Sought here is a crystal among 10 crystals with the fluorite structure with a heat capacity at 300 K of 13.2 J/(K·mol of atoms), within 0.5 J/(K·mol of atoms). Values come from PET-OMAD-S in UPET, one candidate at a time. Already known for every candidate is its mean atomic mass, given here.

```
candidate,mean atomic mass (u)
PdGe2,83.89
PtSn2,144.17
PbF2,81.73
VH2,17.65
CaH2,14.03
PtSi2,83.75
SrH2,29.88
IrSn2,143.21
PtGe2,113.45
CaCl2,36.99
```

Earlier results for crystals with the fluorite structure show that those with a higher mean atomic mass mostly have a higher heat capacity at 300 K. This guides the choice.

The first candidate is PbF2, and its heat capacity at 300 K comes out as 26.1 J/(K·mol of atoms). Above target, so the search moves to a lower mean atomic mass: CaH2 at 14.03 u gives 13.0 J/(K·mol of atoms). This crystal is the one sought, matching 13.2 J/(K·mol of atoms). The search ends after two runs.